## Tuning the volume per atom of Nb2W5 (C2/m) by varying the strain along [100] under uniaxial stress

Using VASP 6.6.1 with r2SCAN, we search for the strain along [100] under uniaxial stress at which the volume per atom of Nb2W5 (C2/m) equals 16.41 Å³ within 0.01 Å³. Calculations can only be run at the following settings: -1, 0, +1 and +2 %.

A first run at 0 % yields 16.33 Å³. The current value is too low, and stretching a crystal usually gives it more volume. This points towards +2 %, where the result is 16.43 Å³. The target lies between the results at 0 % and +2 %, so the next run is at +1 %, between the two. It gives 16.38 Å³. Between +1 % and +2 % the result passes through 16.41 Å³, but neither setting gives a value within the tolerance. The nearer one is +2 %, with 16.43 Å³. On a straight line between the two results, the target would sit at approximately +1.6 %.